**Search over biaxial strain in the (10-10) plane for a set mean nearest-neighbour distance in Pd4Se3S5 (R3)**

Question: which biaxial strain in the (10-10) plane brings the mean nearest-neighbour distance of Pd4Se3S5 (R3) to 2.270 Å, within 0.001 Å? Method: r2SCAN in VASP. Calculations can be run at 0, +1, +2 and +3 % and at no other settings.

First run: 2.276 Å at 0 %. The search began at the end of the range. That first value was too high. So the remaining settings all lie on one side. Next comes +2 %, which gives 2.263 Å. The last two points, joined by a straight line, meet the target at about +0.9 %. The closest setting on offer is +1 %. There the value is 2.270 Å. This is within tolerance. The search ends at +1 %, with 2.270 Å, after three runs.